At what biaxial strain in the (001) plane does Zr2HfN3 (Cmcm) get a mean nearest-neighbour distance of 2.202 Å, within 0.003 Å? Calculations with PET-OMAD-S in UPET answer that. Settings other than -3, -2, -1 and 0 % could not be run, so only those values are covered.

First try: 0 %, which gives 2.245 Å. So far the result is too high, and stretching a crystal usually moves its atoms apart. That points to -2 %, and running it gave 2.203 Å. That is within tolerance of the target, so the search stops here.